Target: a mean nearest-neighbour distance of 2.653 Å ± 0.003 Å for Zn2PbSbP (P4mm). Setting varied: pressure. Method: r2SCAN in VASP 6.6.1. Runs are available only at 0, 1, 2, 3 and 4 GPa.

The search starts at 0 GPa, where the value is 2.703 Å.

Because pressure usually brings the atoms closer together, a value that is too high calls for a move toward 2 GPa. That run gives 2.672 Å.

The last two results, joined by a straight line, point to about 3.2 GPa. We run the nearest available setting, 3 GPa, and obtain 2.655 Å.

The run at 3 GPa gives 2.655 Å, which meets the target. In total, three runs were needed.